The question is which of 9 crystals of three elements has a volume per atom of 19.016 Å³, within 0.400 Å³. The volume per atom is calculated for one candidate at a time with PBEsol in VASP 6.6.1.

Already known for all candidates is the mean atomic mass. It appears in the table.

```
candidate  structure  mean atomic mass (u)
MnNiP2         P-3m1                 43.89
MgZnS2           R3m                 38.45
GaC2N         P222_1                 26.94
MnZnO3           R-3                 33.66
K4SnO4         P-43m                 37.68
Cd3HgSe4         R3m                106.71
AgAuPd2         Pmm2                129.42
MnRh2Sn      Heusler                 94.87
TiWO4         Pmn2_1                 49.28
```

The choice of candidate follows a rule for crystals of three elements. In earlier results, a higher mean atomic mass mostly came with a larger volume per atom.

The calculation for MgZnS2 comes first. Its volume per atom is 20.842 Å³.

This is above the target. The next candidate should have a lower mean atomic mass. The choice is GaC2N (26.94 u), which gives 8.197 Å³.

The linear estimate from the last two results is a mean atomic mass of roughly 36.79 u. K4SnO4, with 37.68 u, is the closest of those left, and its result is 18.987 Å³.

This result meets the target of 19.016 Å³. The search ends with this crystal.